## Finding the pressure that gives GaP (zinc blende) the wanted band gap

For GaP (zinc blende), we search for the pressure that gives a band gap of 1.30 eV, within 0.01 eV. Each run uses PBEsol in Quantum ESPRESSO 7.5. We can run the calculations only at 0, 2, 4 and 8 GPa.

The first run, at 0 GPa, gives 1.46 eV. Our first run sits at an extreme setting, and its value comes out too high. Only settings on one side remain, so we try 4 GPa next, which gives 1.38 eV. Fitting a straight line to the last two runs puts the target near 8.0 GPa. We take 8 GPa, the closest setting, which yields 1.30 eV. This lies within the tolerance, so the search stops here after three runs.

All runs from this page appear in the following table in the order in which they were made.

```
pressure (GPa)  band gap (eV)
0                        1.46
4                        1.38
8                        1.30
```